Using PBEsol in Quantum ESPRESSO 7.5, we go through 11 crystals of space group I-4m2 one at a time, looking for a formation energy of −0.650 eV/atom within 0.090 eV/atom.

For reference, these are the volumes per atom of the candidates from earlier calculations.

```
candidate   volume per atom (Å³)
AlIn2As3                    26.3
Hf4CN2                      13.3
Ga3Sb2As                    26.5
Al2GaP2N                    16.3
Al5SbAs4                    24.1
TiSnO4                      12.7
Ca2LaTaN4                   14.0
TiSiO4                      10.0
ZnCd2Te2Se                  30.1
SrNiCuAs2                   17.6
HfTiSiSnO8                  11.3
```

Earlier results give a guide for crystals of space group I-4m2: when the volume per atom is larger, the formation energy is mostly higher as well.

We begin with TiSnO4, which gives −2.375 eV/atom. The value is too low. Going to a larger volume per atom, the next candidate is Al5SbAs4 at 24.1 Å³, giving −0.354 eV/atom. The value is too high. Going to a smaller volume per atom, the next candidate is SrNiCuAs2 at 17.6 Å³, giving −0.595 eV/atom. This crystal meets the target, and we stop after three runs.